The aim is to identify one of 11 crystals that contain silicon with a minimum direct gap of 1.0 eV, accurate to 0.2 eV, and HSE06@PBE calculations in GPAW 26.7.0 are carried out candidate by candidate. The crystal structures used here had previously been relaxed with LDA.

Each candidate's mean atomic mass, known from the outset, is collected in the table that follows.

```
candidate           mean atomic mass (u)
HfSiGeSnO8 (I-4m2)                  43.8
SiO2 (P6_422)                       20.0
SnSiO4 (Cmmm)                       35.1
Y2Si3O9 (P6_3/mcm)                  29.0
Si3Ge3N8 (C2)                       29.6
HfSiSnO6 (P2)                       46.8
HfSi3O8 (P3m1)                      32.6
MgSiAs2 (Pna2_1)                    50.6
SiO2 (P3_121)                       20.0
HfSiO4 (I-4m2)                      45.1
Si3Sn (P-4m2)                       50.7
```

Since earlier results for crystals that contain silicon show that those with a higher mean atomic mass mostly have a smaller minimum direct gap, the mean atomic mass of each candidate offered a guide to where its minimum direct gap would lie.

Beginning with HfSiSnO6, one obtains a minimum direct gap of 5.4 eV. As the result exceeds the target, the search turns to a crystal with a higher mean atomic mass, namely Si3Sn (50.7 u), and obtains 1.0 eV. As this result meets the target within the tolerance, this crystal is the one being looked for, and the search was complete after two runs.